## IrO2 (rutile): finding the biaxial strain in the (100) plane that gives a chosen density

Goal: find the biaxial strain in the (100) plane at which IrO2 (rutile) has a density of 11.74 g/cm³ (±0.01 g/cm³). All runs used PBEsol in VASP. Runs are only available at -2.25, -1.5, -0.75 and 0 %.

At 0 % the result is 11.70 g/cm³.

So far the result is too low. Because stretching a crystal usually lowers its density, the setting moves to -1.5 %, which gives 11.79 g/cm³.

A linear estimate from the last two runs points to about -0.67 %, so I ran the nearest setting, -0.75 %: 11.74 g/cm³.

That is close enough, so the search stops after three runs.